For CuSn4 (Ccce), find the biaxial strain in the (010) plane that gives a mean nearest-neighbour distance of 2.8379 Å, to within 0.0020 Å. You compute each setting with PBE in SIESTA. For this task, you pick your runs from -3, -1.5, 0, +1.5 and +3 % and from nothing else.

At 0 %, the first calculation yields 2.8186 Å.

The current value is too low. From physics we know that stretching a crystal usually moves its atoms apart, so +3 % is the sensible next choice. It yields 2.8365 Å. That meets the target within the tolerance. The search ends here, after two runs.